Our goal here is a basal-plane product of resistivity and mean free path of 11.3 ×10⁻¹⁶ Ω m² for LaS (rock salt), within 0.1 ×10⁻¹⁶ Ω m². We vary the biaxial strain in the (001) plane and calculate each setting with PBEsol in the unnamed code. The runs are limited to -2, -1, +1 and +2 %, and nothing in between.

At +2 %, our first calculation gives 11.8 ×10⁻¹⁶ Ω m².

Starting at an end of the range, we get a value that is too high. That leaves one direction to search in. +1 % comes next and gives 11.3 ×10⁻¹⁶ Ω m². That falls inside the tolerance around the target, and we are done after two runs.